To establish the pressure at which the volume per atom of TaNbC2 (P-3m1) equaled 12.742 Å³ to within 0.040 Å³, a series of r2SCAN calculations was run in VASP 6.6.1. Only the settings 0, 4, 8, 12 and 16 GPa were available for the calculations.

We started at 0 GPa and obtained 13.118 Å³.

Because pressure lowers the volume per atom and the last result was too high, the search proceeded to 4 GPa. This run gave 12.921 Å³.

A straight line through the last two runs reached the target at about 7.6 GPa. The nearest available setting, 8 GPa, gave 12.737 Å³.

At 8 GPa, the 12.737 Å³ obtained met the target. The search required three runs.